## Finding a crystal with a chosen maximum atomic spin moment among crystals of space group P-3m1

We have 15 crystals of space group P-3m1. We want one with a maximum atomic spin moment of 1.156 μB, give or take 0.030 μB. Each candidate is calculated in turn with PBE+D3(BJ) in GPAW 26.7.0. For each candidate, earlier calculations provide the mean nearest-neighbour distance. These values are collected below.

```
candidate,mean nearest-neighbour distance (Å)
ZrVSe2S2,2.53
Nb3VSe4S4,2.49
VSn2Se6,2.65
VMoS4,2.37
Ti2VSnSe8,2.58
Mn2Sb2Te5,2.89
VPtSe4,2.51
VSn3Se4S4,2.59
VReS4,2.37
ZrVO4,2.04
VWS4,2.38
VSn2S6,2.51
VSnSe4,2.61
VSeS,2.39
NbReS4,2.42
```

For crystals of space group P-3m1, mean nearest-neighbour distance and maximum atomic spin moment tend to rise together. A larger mean nearest-neighbour distance mostly means a larger maximum atomic spin moment. This trend steers the search.

1. The search begins with VWS4, which gives 0.709 μB.
2. We are below the target. We pick a crystal with a larger mean nearest-neighbour distance. That is Nb3VSe4S4, with 2.49 Å, and it gives 0.684 μB.
3. The result for Nb3VSe4S4 moved away from the target, against the rule of thumb. So the mean nearest-neighbour distance is not all that counts. The search continues. We are below the target. We pick a crystal with a larger mean nearest-neighbour distance. That is VSn3Se4S4, with 2.59 Å, and it gives 1.286 μB.
4. Linear estimate from the last two results: mean nearest-neighbour distance about 2.57 Å. Closest remaining candidate Ti2VSnSe8 (2.58 Å) gives 1.192 μB.
5. Too high. The next choice is ZrVSe2S2, whose mean nearest-neighbour distance is smaller, at 2.53 Å. Its result is 1.159 μB.

The target was 1.156 μB. This crystal meets it, so the search stops here.